The search covers 11 crystals of space group P-4m2 that contain chlorine for a band gap of 0.351 eV ± 0.020 eV. Each candidate is calculated separately with PBEsol in VASP.

The table lists the volume per atom of every candidate, taken from earlier calculations.

| candidate | volume per atom (Å³) |
|---|---|
| Cs2Pb2Br3Cl3 | 37.97 |
| Pt2NCl | 15.02 |
| Cs2Sn2I3Cl3 | 40.30 |
| Cs2Ge2I3Cl3 | 34.62 |
| Cs2Ge2Br3Cl3 | 30.58 |
| Na2Ge2Br3Cl3 | 29.10 |
| Rb2Ge2Br3Cl3 | 29.98 |
| K2Ge2Br3Cl3 | 29.64 |
| Mn2NCl | 14.20 |
| Pd2NCl | 14.88 |
| Zn2NCl | 16.97 |

Earlier results for crystals of space group P-4m2 that contain chlorine mostly pair a larger volume per atom with a larger band gap. The next candidate is chosen on that basis.

Starting with Cs2Ge2Br3Cl3, the calculated band gap is 0.444 eV. The value is too high. Na2Ge2Br3Cl3, whose volume per atom is smaller at 29.10 Å³, gives 0.203 eV. Rb2Ge2Br3Cl3 follows, chosen for its larger volume per atom of 29.98 Å³. Result: 0.347 eV. This is close enough to 0.351 eV. The crystal sought has been found after three runs.